The goal is to find, among 9 crystals of four elements, one with an effective electron mass of 0.064 mₑ ± 0.010 mₑ. Each candidate is calculated with PBE in VASP. Known values of band gap from earlier calculations are collected here for all candidates.

```
candidate,band gap (eV)
Zn3CdTe2Se2 (Fmm2),0.652
KLaZr2O6 (Pmm2),3.292
LuYSi2O7 (C2/m),4.851
BaSrCa4F12 (C2/m),6.815
RbAgIBr (R3m),2.097
ScAlInN3 (C2/c),2.003
Sc4AlInN6 (C2/m),0.912
ScZn3InO6 (R3m),1.279
LuGaIn2O6 (R3),2.007
```

For crystals of four elements, earlier results link a larger band gap to a larger effective electron mass in most cases. This trend guides which candidate is tried next.

The first candidate is ScZn3InO6, with an effective electron mass of 0.221 mₑ.

Too high. The next candidate, Zn3CdTe2Se2, has a smaller band gap of 0.652 eV and gives 0.069 mₑ.

This crystal matches the target of 0.064 mₑ, and the search ends after two runs.